Which of 8 crystals of space group I4mm has a band gap of 3.0 eV, within 0.1 eV? The band gap is calculated for one candidate at a time with B3LYP in VASP 6.6.1. With PBEsol, the crystal structures had been relaxed prior to the calculations reported here.

The following table lists the known mean atomic mass of every candidate.

\begin{tabular}{lr}
\hline
candidate & mean atomic mass (u) \\
\hline
Na2SiI5Br & 87.6 \\
Cs2SiI5Br & 112.0 \\
Tl2SiI5Br & 127.9 \\
TaNbO5 & 50.6 \\
TaVO5 & 44.6 \\
K2SiI5Br & 91.2 \\
TaSbO5 & 54.7 \\
Rb2SiI5Br & 101.5 \\
\hline
\end{tabular}

Guiding the choice is a trend seen in earlier results for crystals of space group I4mm: a higher mean atomic mass mostly goes with a smaller band gap. Starting with Rb2SiI5Br, the calculation gives 1.3 eV. For TaNbO5, chosen for its lower mean atomic mass of 50.6 u after a result that was too low, the calculation gives 3.0 eV. That is close enough to 3.0 eV, so the search stops after two runs.